To find a crystal with an ionisation energy of 6.27 eV, within 0.04 eV, candidates from a set of 12 films that contain tellurium are calculated one by one. The calculations use LAK in VASP 6.6.1. Before these calculations, all structures were relaxed with a different method, r2SCAN. The table below lists the band gap of each candidate, taken from earlier calculations.

```
candidate          crystal structure                     film  band gap (eV)
GeSnTeSe(11-20)                  R3m                    8.4 Å          0.980
Rb2TeCl6(111)                  Fm-3m                   18.3 Å          2.928
Cd3Te2Se(010)                   Imm2                    6.7 Å          1.863
InBiTe2(11-20)                  R-3m                    9.0 Å          0.363
ZnTe(110)                zinc blende                    8.6 Å          2.390
HgCdTe2(11-20)                  P3m1                    9.2 Å          1.448
Cd2TeS(11-20)                    R3m                    8.7 Å          1.903
SrSnTe2(001)                       –  13 Å, Sn at the surface          0.895
MgCd2Te2Se(010)                   Cm                    6.7 Å          2.316
Ge2SnTe2Se(11-20)               P3m1                    8.4 Å          0.928
Zn2BeTeS2(010)                  Imm2                    7.8 Å          2.056
Ge6TeSe5(010)                     Cm                    5.9 Å          1.119
```

Earlier results for films that contain tellurium show that those with a larger band gap mostly have a higher ionisation energy. This guides the choice of candidates.

For the first candidate, ZnTe(110), the calculation gives 5.39 eV. That is below the target. The next candidate therefore has a larger band gap: Rb2TeCl6(111), at 2.928 eV, which gives 6.29 eV. This crystal meets the target of 6.27 eV, which ends the search.